At which pressure does the mean nearest-neighbour distance of Co2Ni2GePb (P3m1) reach 2.3729 Å, within 0.0010 Å? Calculations with PBEsol in VASP answer this. The possible settings are 0, 2.5, 5 and 10 GPa, and no others.

Starting at 0 GPa, we obtain 2.3801 Å.

The value so far is too high. Since pressure usually brings the atoms closer together, the next setting is 2.5 GPa, which gives 2.3733 Å. This lies close enough to the target of 2.3729 Å, and the search is complete after two runs.